Using PBEsol in SIESTA 5.4.2, we search for the biaxial strain in the (0001) plane that brings the density of states near the Fermi level of TaNi6W (P-6m2) to 0.560 states/eV per atom, accepting any result within 0.008 states/eV per atom. Before these calculations, the structures had already been relaxed with r2SCAN. The calculations can be done at -2.4, -1.6, -0.8 and 0 % and at no other settings.

The search begins at -1.6 %, with a result of 0.503 states/eV per atom. The value is below the target. With only one point we cannot yet see the direction, so the next run was at -2.4 %, giving 0.452 states/eV per atom.

A linear estimate from the two most recent runs gives about -0.71 %. The nearest available setting is -0.8 %, which yields 0.557 states/eV per atom. That meets the target of 0.560 states/eV per atom within the tolerance, which ends the search after three runs.

Here is the full list of runs described in this section, in the order in which they were carried out.

| strain (%) | DOS within 0.2 eV of the Fermi level (states/eV per atom) |
|---|---|
| -1.6 | 0.503 |
| -2.4 | 0.452 |
| -0.8 | 0.557 |